A target effective electron mass among crystals that contain gallium

Task: among 12 crystals that contain gallium, find one whose effective electron mass is 0.23 mₑ, within 0.01 mₑ. The effective electron mass comes from r2SCAN+D3(BJ) calculations in the unnamed plane-wave code, done one at a time. Earlier calculations give the band gap for each candidate, as listed below.

| candidate | band gap (eV) |
|---|---|
| Al4GaN5 (R-3m) | 4.07 |
| AlGa2In3Se3S3 (Cm) | 1.28 |
| Ga7As6P (R3) | 1.27 |
| AlGa7P8 (P-4m2) | 1.79 |
| GaB2N3 (R32) | 1.08 |
| AlGa3InAs5 (R3m) | 0.60 |
| GaInTeSe (R3m) | 0.96 |
| AlGaInAs3 (Imm2) | 1.06 |
| Ga2TeSe (P-6m2) | 0.63 |
| YScGaN3 (P3m1) | 1.17 |
| LiGa2AgSe4 (I-4) | 1.86 |
| Sc2GaInO6 (R3) | 4.03 |

The search relies on a trend seen in earlier results for crystals that contain gallium. Those with a larger band gap mostly have a larger effective electron mass. The search starts with AlGa3InAs5, which gives 0.06 mₑ. The result is below the target. A crystal with a larger band gap is next, AlGa7P8 at 1.79 eV, and it gives 0.33 mₑ. A linear estimate through the last two points gives a band gap of about 1.35 eV. The nearest candidate still untried is AlGa2In3Se3S3, at 1.28 eV, and it gives 0.20 mₑ. The search ends without a match. Based on the results so far and the rule that guided the search, the wanted crystal should have a band gap between 1.28 eV and 1.79 eV. None of the untried candidates falls in that range. The closest result was that of AlGa2In3Se3S3, at 0.20 mₑ.